Target: a band gap of 1.44 eV for ZrPb3O5 (I4/mcm), within 0.01 eV. The pressure is varied, and each run is calculated with LDA in SIESTA 5.4.2. The crystal structures were relaxed beforehand with PBEsol. Only the settings 0, 1.5, 3 and 6 GPa are accessible to the calculations.

Starting at 0 GPa, the result is 1.54 eV. With the value of the first run too high at the extreme setting, the search can proceed in one direction only. It continues with 1.5 GPa, giving 1.46 eV. Continuing in the same direction, a run at 3 GPa gives 1.40 eV. Settings 1.5 GPa and 3 GPa are neighbours, and their results lie on either side of the target, 1.44 eV. Neither is within tolerance, so no setting qualifies. The closest result is 1.46 eV, for 1.5 GPa, and a straight line between the two reaches the target at about 2.0 GPa.